Tuning the lattice parameter b of Sb2TeSe2 (R3m) by share of Se replaced by S

The question here is which share of Se replaced by S gives Sb2TeSe2 (R3m) a lattice parameter b of 4.021 Å, within 0.005 Å, and we settled it with r2SCAN+D4 calculations in VASP 6.6.1. Calculations are available only at 0, 25, 50 and 100 %, so the answer is limited to these settings.

A first calculation at 0 % yields 4.114 Å. With the first run at an extreme setting giving too high a value, there was only one way to go, and 25 % was run next, giving 4.091 Å. The change was in the right direction but too small, and the next run, at 50 %, goes further. It gives 4.071 Å. Since the value moved toward the target without reaching it, we went on to 100 %, which yields 4.023 Å. That is close enough to the target, 4.021 Å, and the search stops here after four runs.

Taken together, the runs described above are shown in the table below in the sequence in which they were done.

| share replaced (%) | b (Å) |
|---|---|
| 0 | 4.114 |
| 25 | 4.091 |
| 50 | 4.071 |
| 100 | 4.023 |